The search covers 11 crystals of space group P4/nmm, with a target Young's modulus of 299 GPa and a tolerance of 10 GPa. The Young's modulus of one candidate at a time is calculated with PET-MAD-S 1.6 in UPET.

The volume per atom of each candidate is known from earlier calculations and is listed below.

\begin{tabular}{lr}
\hline
candidate & volume per atom (Å³) \\
\hline
ScInN2 & 11.9 \\
WS3 & 28.3 \\
LiZrPb2 & 22.7 \\
TaRuN & 11.9 \\
BaScGeF & 25.6 \\
NbPd & 16.6 \\
Mg4SiGe & 21.3 \\
CaPdBN & 13.4 \\
HfTiN2 & 10.7 \\
MgCuP & 14.9 \\
TaPdGe & 16.7 \\
\hline
\end{tabular}

In earlier results for crystals of space group P4/nmm, the Young's modulus is mostly lower when the volume per atom is larger. This relation is used to select the next candidate.

The search starts with MgCuP, which gives 123 GPa. Since the value falls short of the target, a crystal with a smaller volume per atom is chosen next. This is HfTiN2, at 10.7 Å³, which gives 346 GPa. This is above the target, so the next candidate has a larger volume per atom: CaPdBN, with a volume per atom of 13.4 Å³. It gives 164 GPa. This is below the target, so the next candidate has a smaller volume per atom: ScInN2, with a volume per atom of 11.9 Å³. It gives 303 GPa. The result agrees with the target of 299 GPa within the tolerance. The search ends with this crystal.